To find the pressure at which the density of SiPbP2 (R3m) comes to 5.359 g/cm³ (within 0.050 g/cm³), I did a series of PBE+rVV10L calculations with VASP. For the setting itself, the options are limited to 0, 2, 4 and 8 GPa.

First I tried 8 GPa and got 5.692 g/cm³. With the current value too high, and given that pressure raises the density, the sensible next step was 2 GPa. It produced 4.977 g/cm³.

The last two runs, joined by a straight line, point to roughly 5.2 GPa. I used 4 GPa, the closest available, and it gave 5.337 g/cm³. This lands close enough to the target of 5.359 g/cm³, and the search ended after three runs.